Search over biaxial strain in the (001) plane for a target density in Cu3AgAs4S4 (Pm)

Calculations with PET-OMat-S in UPET were used to establish at which biaxial strain in the (001) plane the density of Cu3AgAs4S4 (Pm) comes to 4.970 g/cm³, with a tolerance of 0.008 g/cm³. The runs are restricted to the settings -3, -2, -1 and 0 %.

An initial calculation at 0 % resulted in 4.855 g/cm³. It is known that stretching a crystal usually lowers its density. Because the current value is too low, -1 % was chosen next, and it yielded 4.911 g/cm³.

From a straight line through the last two points, the target is expected at approximately -2.1 %, so the nearest available setting, -2 %, was used next, giving 4.967 g/cm³. This lies within the tolerance, and the search was completed.